## Search over biaxial strain in the (001) plane for a prescribed mean nearest-neighbour distance of AlGa2As2P (Imm2)

The question is at which biaxial strain in the (001) plane the mean nearest-neighbour distance of AlGa2As2P (Imm2) equals 2.428 Å, to within 0.001 Å. It is answered by PBE calculations carried out in VASP. Runs are available only at the following settings: -1, -0.5, 0, +0.5 and +1 %.

Run 1, at 0 %: 2.423 Å. Because stretching a crystal usually moves its atoms apart, and the value obtained so far is too low, the search moves to +0.5 %. This run gives 2.428 Å. The tolerance is met. No further runs are made.